## Search over biaxial strain in the (001) plane for a target maximum atomic spin moment of FeCo3 (Cmmm)

For FeCo3 (Cmmm), the question was at which biaxial strain in the (001) plane its maximum atomic spin moment would equal 2.474 μB, within 0.004 μB. It was answered with revTPSS calculations run in VASP. The structures used here had first been relaxed with PBEsol. No runs were possible at settings other than -2.4, -1.2, 0, +1.2 and +2.4 %.

A first run was made at +2.4 %, giving 2.556 μB. Starting from an extreme setting gave a value that was too high. With every remaining setting on one side, +1.2 % was tried next, and the result was 2.528 μB. From the last two runs, a linear estimate placed the target near -1.1 %. The closest setting that could be used was -1.2 %, where the value was 2.484 μB. Still short of the target, the search went further in the same direction, to -2.4 %. The value there was 2.472 μB. This met the target within the tolerance. In all, four runs were made. Interpolated between the runs, the setting for exactly 2.474 μB was about -2.20 %.